The aim is to find the biaxial strain in the (0001) plane for which AlN (wurtzite) has a mean nearest-neighbour distance of 1.8640 Å, with a tolerance of 0.0010 Å. Each run is a calculation with PBEsol+D3(BJ) in Quantum ESPRESSO 7.5. Keep in mind that runs exist for -2.4, -1.6, -0.8 and 0 % only.

The search begins with a run at 0 %. The result is 1.8817 Å. Given that the value is too high and that stretching a crystal usually moves its atoms apart, the appropriate next setting is -0.8 %. It yields 1.8730 Å. From a linear estimate based on the last two runs, the target should lie at about -1.63 %. Running at -1.6 %, the closest available setting, gives 1.8644 Å. The run at -1.6 % gives 1.8644 Å and meets the target of 1.8640 Å. In total we needed three runs.